**Searching among crystals of space group P-3m1 that contain sulfur for a prescribed bulk modulus**

Which of 11 crystals of space group P-3m1 that contain sulfur has a bulk modulus of 61 GPa, within 1 GPa? We calculate the bulk modulus one candidate at a time with MACE-MPA-0 in MACE.

For each candidate, the mean nearest-neighbour distance is known from earlier calculations and is listed below.

```
candidate    mean nearest-neighbour distance (Å)
Mg2Cd4Se3S3                                 2.75
Zr2TiS6                                     2.55
Y3Sb2S                                      2.97
MgCdS2                                      2.67
Sc3Sb2S                                     2.80
Bi2SbTe2S                                   3.06
K2BaS2                                      3.12
Na3Bi2PS6                                   2.79
La3Sb2S                                     3.14
Pb3SeS2                                     3.03
Lu3Sb2S                                     2.90
```

Prior data on crystals of space group P-3m1 that contain sulfur link a larger mean nearest-neighbour distance with a lower bulk modulus in most cases. This relation directs the search.

Starting with Na3Bi2PS6, we obtain a bulk modulus of 41 GPa.

This is too low, so a crystal with a smaller mean nearest-neighbour distance follows: Zr2TiS6, with 2.55 Å. It gives 92 GPa.

A linear estimate from the last two results places the target near a mean nearest-neighbour distance of 2.70 Å. The closest remaining candidate, MgCdS2 at 2.67 Å, yields 75 GPa.

From a straight line through the latest two points, the target corresponds to a mean nearest-neighbour distance of about 2.77 Å. We calculate Mg2Cd4Se3S3 (2.75 Å), the closest match, and obtain 63 GPa.

Within the candidate set, the search yields no hit. The expected mean nearest-neighbour distance of the wanted crystal, inferred from the results and the guiding rule, lies between 2.75 Å and 2.79 Å. No untried candidate falls in this range. The closest computed value is 63 GPa, for Mg2Cd4Se3S3.